# Matching a target Debye temperature within a set of crystals of space group Pmmm

The aim of this numerical experiment is to find, among 12 crystals of space group Pmmm, one whose Debye temperature is 356.12 K within 9.00 K. The Debye temperature is calculated with PET-OMat-S in UPET, one candidate at a time. The table below gives, for each candidate, the volume per atom obtained in earlier calculations.

```
candidate,volume per atom (Å³)
ErZrC4,10.431
HfTaSi2,16.670
Ta2Al3Ru3,15.172
TiTaO4,11.470
NbVIr2O8,11.211
Mg3CdTe2Se2,24.580
ErTiC4,9.438
AlIrWMo,15.081
ErHfC4,10.319
Mn2FeNi5,11.384
TiZnNi2,12.806
ZrNbSi2,17.069
```

Earlier results for crystals of space group Pmmm show that those with a larger volume per atom mostly have a lower Debye temperature, and this guides the choice of the next candidate. The first candidate is ErZrC4, for which the Debye temperature comes out as 377.44 K. The result is above the target, so we continue with Mn2FeNi5, a candidate with a larger volume per atom (11.384 Å³), and obtain 430.50 K. Contrary to the guiding rule, Mn2FeNi5 moved the result away from the target, indicating that more than the volume per atom is involved. We continue with the remaining candidates. Since the result lies above the target, we turn to a crystal with a larger volume per atom, namely AlIrWMo at 15.081 Å³. It gives 355.78 K. That agrees with the target of 356.12 K closely enough, so this is the crystal in question, and the search stops.